**Search over pressure for a target maximum zone-centre phonon frequency without LO shift in H2C6S2I2O (P-1)**

For H2C6S2I2O (P-1), we vary the pressure until the maximum zone-centre phonon frequency without LO shift matches 3239.28 cm⁻¹ within 2.00 cm⁻¹. All runs use r2SCAN+D3(BJ) in the unnamed code. The available settings are limited to 0, 1.5, 3 and 4.5 GPa.

At 3 GPa, the first calculation yields 3250.18 cm⁻¹.

This is too high, and a single run does not show which way to go, so we add a run at 4.5 GPa. It gives 3260.36 cm⁻¹.

From a straight line through the two most recent runs, the target lies at roughly 1.4 GPa. At 1.5 GPa, the closest available setting, we find 3238.39 cm⁻¹.

The result meets the target of 3239.28 cm⁻¹ within the tolerance, so the search stops after three runs.

The next table records the complete sequence of runs described in this section, in the order in which we made them.

| pressure (GPa) | max. phonon at Γ, no LO shift (cm⁻¹) |
|---|---|
| 3 | 3250.18 |
| 4.5 | 3260.36 |
| 1.5 | 3238.39 |